Screening crystals of space group P6_3/mmc for a chosen minimum direct gap

The target is a minimum direct gap of 2.04 eV, within 0.05 eV, among 11 crystals of space group P6_3/mmc. Each candidate is calculated separately with r2SCAN+rVV10 in VASP. The table lists the formation energy of each candidate from earlier calculations.

| candidate | formation energy (eV/atom) |
|---|---|
| WSe2 | -0.61 |
| CrSe2 | -0.43 |
| MoTe2 | -0.30 |
| HfSe2 | -1.35 |
| WTe2 | -0.08 |
| SiC | 0.20 |
| TlI | -0.80 |
| MoSe2 | -0.75 |
| MgAgBO3 | -2.17 |
| SnC | 1.26 |
| InTe | -0.44 |

In earlier results for crystals of space group P6_3/mmc, formation energy and minimum direct gap mostly move in opposite directions, a higher formation energy coming with lower values of minimum direct gap. The next candidate is chosen accordingly. First comes MoSe2, which gives 1.49 eV. Too low. Moving to a lower formation energy, the next candidate is HfSe2 (-1.35 eV/atom), which yields 1.08 eV. Against the rule of thumb, HfSe2 moved the result away from the target. The formation energy alone does not decide, and the search continues. As the value fell short of the target, MgAgBO3, whose formation energy is lower at -2.17 eV/atom, was calculated next and gave 2.07 eV. This crystal is the one looked for, found after three runs.